We have 11 crystals that contain carbon. We want one with a band gap of 4.95 eV, give or take 0.10 eV. Each candidate is calculated separately with B3LYP in VASP. The structures used here were not relaxed with the same method. They were relaxed beforehand with PBEsol.

The table below lists the mean atomic mass of every candidate. These values are already known.

```
candidate           mean atomic mass (u)
SiSnC2 (P-4m2)                        43
CsLuScAsC (P4_2mc)                    88
SnC (wurtzite)                        65
CsLuScAsC (P4mm)                      88
KC (Immm)                             26
KC (I4_1/acd)                         26
SiPbC2 (P6_3mc)                       65
CuCNO (R3m)                           26
CdCO3 (R-3c)                          34
SnC (P6_3mc)                          65
Ca3TeC (Pm-3m)                        52
```

Earlier results for crystals that contain carbon show a trend. Those with a higher mean atomic mass mostly have a smaller band gap. We use this to guide our choice.

Let us begin with SnC (P6_3mc). Its band gap is 2.15 eV. The value lies below the target. The next candidate should have a lower mean atomic mass. KC (I4_1/acd) has 26 u, and it gives 4.93 eV. Here we have found the crystal we were looking for. No more candidates need checking.